The aim was to find the pressure for which the volume per atom of GeSnTeS (P4/mmm) equals 24.14 Å³ to within 0.06 Å³. To this end, LDA calculations were run with CP2K. Calculations can be performed only at the following settings: 0, 1, 2 and 3 GPa.

The starting point was 0 GPa, for which 24.57 Å³ was found. So far the result is too high. It is known that pressure lowers the volume per atom. Accordingly, 2 GPa is chosen as the next setting, and 23.80 Å³ is obtained. A linear estimate from the two most recent runs gives about 1.1 GPa. Since 1 GPa is the nearest available setting, it was used. The result was 24.17 Å³. This lies within the tolerance, and the search is ended.

All runs described above are listed in the table below in the order in which they were performed.

```
pressure (GPa)	volume per atom (Å³)
0	24.57
2	23.80
1	24.17
```